In this example we have 11 crystals of three elements and want to find one whose electronic permittivity is 4.9, within 0.2. The electronic permittivity is calculated for one candidate at a time, using PBEsol in Quantum ESPRESSO. The band gap of each candidate is already known from earlier calculations, and the table below lists it.

| candidate | band gap (eV) |
|---|---|
| Ba4Se3S (Pm-3m) | 1.9 |
| Tl2SiF6 (Fm-3m) | 4.8 |
| AgNbO3 (R3c) | 1.8 |
| Cs4ZnCl6 (Im-3m) | 3.9 |
| Zn3CdF8 (C2/m) | 3.0 |
| K4IF3 (Pm-3m) | 4.5 |
| Li4Br3Cl (Pm-3m) | 5.3 |
| NbCu3Se4 (P-43m) | 1.3 |
| NbRuBi (half-Heusler) | 0.4 |
| YAl2N3 (P3m1) | 2.1 |
| AlGaF6 (R-3) | 6.1 |

We can let earlier results guide the search. Among crystals of three elements, those with a larger band gap have mostly shown a lower electronic permittivity. To get started, we calculate AgNbO3 and obtain 7.2. Since the result is too high, the next candidate should have a larger band gap. Zn3CdF8, at 3.0 eV, gives 2.6. Estimate by straight line: band gap ≈ 2.4 eV. Next YAl2N3 (2.1 eV): 6.2. At this point the search has come to an end without a match. Judging from the results so far and the rule that guided the search, the crystal we are looking for should have a band gap between 2.1 eV and 3.0 eV. However, none of the candidates we have not yet tried falls in that range, so there is nothing left to test. The closest result we obtained was that of YAl2N3, at 6.2, after three runs in total.